## Screening gallium-doped crystals that contain nitrogen for a target change in volume per atom

Task: among 12 gallium-doped crystals that contain nitrogen, find one with a change in volume per atom of 2.4 % ± 0.2 %. Each candidate is calculated separately with SevenNet-l3i5 in SevenNet. For every candidate, the distance to the site's neighbours is already available from previous calculations and is listed below.

\begin{tabular}{lrrr}
\hline
candidate & crystal structure & defect & mean distance to neighbours (Å) \\
\hline
Si3Ge3N8 & P-6 & Ga-doped, cell of 28 atoms & 1.91 \\
Sn3N4 & P6\_3/m & Ga-doped, cell of 28 atoms & 1.96 \\
V3Al3N8 & R3 & Ga-doped, cell of 28 atoms & 1.95 \\
Al2InN3 & P3m1 & Ga-doped, cell of 36 atoms & 2.01 \\
Y2C3N6 & C2/m & Ga-doped, cell of 33 atoms & 1.74 \\
InN & wurtzite & Ga-doped, cell of 36 atoms & 2.01 \\
HfGe5N8 & I-4 & Ga-doped, cell of 28 atoms & 1.98 \\
Hf3Si3N8 & R3 & Ga-doped, cell of 28 atoms & 2.02 \\
Si2GeN4 & Pm & Ga-doped, cell of 28 atoms & 1.88 \\
Al3InN4 & P-43m & Ga-doped, cell of 32 atoms & 1.97 \\
Si3N4 & P6\_3/m & Ga-doped, cell of 28 atoms & 1.90 \\
Al2AsN & Cm & Ga-doped, cell of 32 atoms & 2.00 \\
\hline
\end{tabular}

Guide for the choice: in earlier results for gallium-doped crystals that contain nitrogen, the change in volume per atom was mostly smaller where the distance to the site's neighbours was larger.

We start with Ga-doped V3Al3N8 and obtain 0.8 %.

The value falls short of the target, so the next candidate has a smaller distance to the site's neighbours. Ga-doped Si2GeN4, at 1.88 Å, gives 1.3 %.

The result is below the target. We move to a smaller distance to the site's neighbours and take Ga-doped Y2C3N6 (1.74 Å), which gives 2.6 %.

The target is met by Ga-doped Y2C3N6, at 2.6 %, found after three runs.